# Screening crystals that contain nitrogen by band gap

The question is which of 8 crystals that contain nitrogen has a band gap of 5.0 eV, within 0.1 eV. We calculate the band gap one candidate at a time, with WC in FLEUR. The crystal structures were relaxed beforehand with PBEsol.

For every candidate we already have the mean atomic mass, and the table gives it.

| candidate | structure | mean atomic mass (u) |
|---|---|---|
| Ge2SiN4 | Imma | 32.8 |
| Fe4N | Pm-3m | 47.5 |
| TiWN2 | R-3m | 64.9 |
| Sc3AlN | Pm-3m | 35.2 |
| BN | wurtzite | 12.4 |
| Sr2TiI2N2 | I4/mmm | 72.1 |
| Sc2GaInN4 | P2/m | 41.3 |
| Ga2SbN | P3m1 | 68.8 |

For crystals that contain nitrogen, earlier results suggest that where the mean atomic mass is higher, the band gap is mostly smaller. That points us toward the next candidate.

For TiWN2, the first candidate, the band gap is 0.0 eV. The value falls short, so we go to BN, whose mean atomic mass of 12.4 u is lower. We obtain 5.0 eV. This is the crystal we were looking for, and the search ends here.